Goal: among 15 crystals of three elements, find one whose mean nearest-neighbour distance is 2.59 Å, allowing 0.03 Å either way. We run PBE+D3(BJ) in VASP for one candidate at a time.

The table below gives the mean atomic mass of each candidate, which is known beforehand.

| candidate | structure | mean atomic mass (u) |
|---|---|---|
| Sn3Se4S2 | P-1 | 81.79 |
| W3MoSe8 | P-6m2 | 106.60 |
| Sn2SeS3 | P-6m2 | 68.76 |
| ReW2S6 | Cm | 82.92 |
| HgSO4 | F-43m | 49.44 |
| TaPtS4 | P2/m | 84.05 |
| LiSbBr4 | R-3m | 74.72 |
| CdSn3O4 | Amm2 | 66.57 |
| Mo4Se5S3 | P3m1 | 72.90 |
| Ta4RuS8 | P-3m1 | 83.18 |
| HfSnTe4 | P-3m1 | 134.60 |
| YTaS6 | Pm | 57.78 |
| ZrTi4Se10 | P-3m1 | 71.49 |
| Sn2Te3Se | P3m1 | 116.53 |
| In2SeS | P6_3mc | 85.17 |

To choose among the candidates, we lean on earlier results for crystals of three elements. In those, a higher mean atomic mass mostly came with a larger mean nearest-neighbour distance.

Our first calculation is for ReW2S6. The result is 2.40 Å. The result is below the target, so we move to a higher mean atomic mass and try In2SeS, at 85.17 u. It gives 2.60 Å. So this crystal matches within the tolerance, and the search stops here.